Calculations with PBEsol in Quantum ESPRESSO 7.5 are made one candidate at a time to find which of 10 crystals that contain lead has a volume per atom of 32.44 Å³, within 0.80 Å³. The mean atomic mass of each candidate is already known and is listed below.

| candidate | structure | mean atomic mass (u) |
|---|---|---|
| SrPbO3 | I4/mcm | 68.6 |
| CsPbBr3 | I4/mcm | 116.0 |
| Mg4SiPb | P4/mmm | 55.4 |
| SnPb4Te5 | I4/mmm | 158.6 |
| Ba4HfSnPb2O12 | I4/mmm | 72.6 |
| Pb5SeS4 | Immm | 124.3 |
| ZnPbSe2 | R3m | 107.6 |
| LiPbBO4 | I-4 | 41.3 |
| PbS | P6_3/mmc | 119.6 |
| SiPbC2 | P-4m2 | 64.8 |

As a guide, earlier data on crystals that contain lead show that the volume per atom is mostly larger for those whose mean atomic mass is higher.

The search starts with Ba4HfSnPb2O12, which gives 14.91 Å³. With the result too low, the search turns to a higher mean atomic mass. Pb5SeS4, with 124.3 u, gives 26.18 Å³. From a straight line through the last two results, the target corresponds to a mean atomic mass of about 153.0 u. The nearest candidate left is SnPb4Te5, with 158.6 u. It gives 32.87 Å³. The search ends here, since this crystal meets the target within the tolerance.